Among 8 crystals that contain aluminium, one is to be found whose Young's modulus equals 71.82 GPa within a tolerance of 6.00 GPa. The candidates are calculated one after another, with PET-OMAD-S in UPET.

For each candidate, the formation energy has been calculated previously. These values are collected in the table.

```
candidate    structure  formation energy (eV/atom)
AlGaInP3          Imm2                     -0.3756
AlCuPt2         P4/mmm                     -0.7088
AlInS3             R32                     -0.8128
Al3Ga3Sb5As       P3m1                     -0.1384
Al2SbAs           P3m1                     -0.2373
AlInS3             R-3                     -0.8295
Al4AsP3            R3m                     -0.5291
Y2Sc2AlN5          R3m                     -1.7465
```

Earlier results for crystals that contain aluminium show a tendency for a higher formation energy to go with a lower Young's modulus, and this tendency guides the search. AlInS3 (R32) is calculated first. The result is 94.86 GPa. Since the result exceeds the target, the next candidate should have a higher formation energy. AlCuPt2 is chosen (-0.7088 eV/atom), and 222.90 GPa is obtained. The rule of thumb is not followed by AlCuPt2, whose result lies further from the target. Factors other than the formation energy must therefore play a part, and the search is continued. Since the result exceeds the target, the next candidate should have a higher formation energy. Al2SbAs is chosen (-0.2373 eV/atom), and 75.21 GPa is obtained. This crystal is therefore the one sought, and the search is ended.